The question was at which biaxial strain in the (10-10) plane the volume per atom of In2S3 (R-3c) reaches 23.22 Å³, within 0.05 Å³. I answered it with rev-vdW-DF2 calculations in CP2K. Runs are possible at -1, 0, +1 and +2 % and at no setting in between.

I started at 0 %, which gave 22.84 Å³.

With the current value too low, and given that stretching a crystal usually gives it more volume, the sensible next step was +2 %. It produced 23.33 Å³.

With the target between the values at 0 % and +2 %, the next setting was +1 %, which gave 23.07 Å³.

Neither of the adjacent settings +1 % and +2 % gets within the tolerance, although 23.22 Å³ lies between what they give. The best of them is +2 %, with 23.33 Å³. By linear interpolation the target would be reached at about +1.6 %, which is not one of the available settings.